## Tuning the mean nearest-neighbour distance of Si2GeN4 (Pm) by biaxial strain in the (100) plane

We look for the biaxial strain in the (100) plane at which the mean nearest-neighbour distance of Si2GeN4 (Pm) reaches 1.7541 Å, within 0.0008 Å, using PBE in Quantum ESPRESSO 7.5. We can run at -1.5, -0.75, 0, +0.75 and +1.5 % only.

At 0 %, the first result is 1.7583 Å.
Next comes -0.75 %, chosen because stretching a crystal usually moves its atoms apart and the value so far is too high. This run gives 1.7543 Å.
Target reached: -0.75 % gives 1.7543 Å, using two runs in total.